# A crystal with a target formation energy among crystals with the half-Heusler structure

A formation energy of -0.3145 eV/atom, within 0.0200 eV/atom, is the target. The 9 candidates are crystals with the half-Heusler structure, and each is calculated individually with PBE+D3(BJ) in CP2K 2026.2. The volume per atom of each candidate is known from earlier calculations. The following table lists these values.

```json
[
  {"candidate": "LiMgSn", "volume per atom (Å³)": 21.59},
  {"candidate": "LiHgP", "volume per atom (Å³)": 18.64},
  {"candidate": "LiAgSe", "volume per atom (Å³)": 19.28},
  {"candidate": "MgAuSn", "volume per atom (Å³)": 22.47},
  {"candidate": "MgCuSn", "volume per atom (Å³)": 19.91},
  {"candidate": "ZnInAs", "volume per atom (Å³)": 23.53},
  {"candidate": "LiAgS", "volume per atom (Å³)": 17.03},
  {"candidate": "LiAgTe", "volume per atom (Å³)": 22.97},
  {"candidate": "LiAgO", "volume per atom (Å³)": 12.57}
]
```

Within crystals with the half-Heusler structure, earlier results show a trend. Those whose volume per atom is larger mostly have a formation energy that is higher. This trend guides which candidate is taken next. Beginning with LiAgS, the calculated formation energy is -0.7467 eV/atom. Since the result is too low, LiMgSn is chosen next for its larger volume per atom of 21.59 Å³. It yields -0.1153 eV/atom. Line through the last two results: volume per atom ≈ 20.15 Å³. Nearest candidate left is MgCuSn at 19.91 Å³. It gives -0.1102 eV/atom. With MgCuSn, the search moved away from the target despite the rule of thumb. The volume per atom is only part of the picture. Since the result is too high, LiHgP is chosen next for its smaller volume per atom of 18.64 Å³. It yields -0.3261 eV/atom. The result meets the target of -0.3145 eV/atom within the tolerance. This crystal is the one sought, and the search ends after four runs.